**Finding a target maximum zone-centre phonon frequency without LO shift among crystals of space group I4_1/amd**

Which of 10 crystals of space group I4_1/amd has a maximum zone-centre phonon frequency without LO shift of 935.68 cm⁻¹, within 20.00 cm⁻¹? I calculate the maximum zone-centre phonon frequency without LO shift with PBEsol in VASP, one candidate at a time. Before starting, I list the volume per atom of the candidates, which earlier calculations have already provided.

```
candidate,volume per atom (Å³)
ZrCO4,9.339
CaHfN2,12.605
BaLi4N2,14.712
NbBO4,8.829
SrSi2,22.081
LiYO2,12.537
Pb,31.106
Li3GaN2,11.299
ZrO2,14.222
ScAsO4,11.605
```

In earlier results for crystals of space group I4_1/amd, the volume per atom and the maximum zone-centre phonon frequency without LO shift mostly move in opposite directions: a larger volume per atom usually means a lower maximum zone-centre phonon frequency without LO shift. I let this guide the search. For NbBO4, the first candidate, I get a maximum zone-centre phonon frequency without LO shift of 976.28 cm⁻¹. Too high. The next candidate should have a larger volume per atom, so I pick ZrCO4 (9.339 Å³), which gives 980.25 cm⁻¹. The result for ZrCO4 moved away from the target, against the rule of thumb, so volume per atom is not all that counts. I continue the search. I need a lower value, so I go to a crystal with a larger volume per atom. For Li3GaN2, with 11.299 Å³, I get 930.80 cm⁻¹. So this crystal is the one I wanted, and I stop here.